# Finding the share of Cl replaced by I that gave Ag5PS4Cl2 (Amm2) a set density

Goal: a density of 4.879 g/cm³ (within 0.020 g/cm³) for Ag5PS4Cl2 (Amm2), to be reached by adjusting the share of Cl replaced by I. All runs used MACE-MPA-0 in MACE. Runs were possible only at 0, 25, 50, 75 and 100 %.

Started at 100 %. Result: 5.124 g/cm³.

The result of the first run, made at an end of the range of settings, was too high. That left only the settings on one side. 75 % was tried next and gave 5.072 g/cm³.

The last step went the right way but not far enough, so the next run was at 50 %, further on. It gave 4.969 g/cm³.

From a straight line through the last two points, the target lay at about 28 %. At 25 %, the nearest available setting, the result was 4.875 g/cm³.

The result lay within the tolerance, so the search stopped there.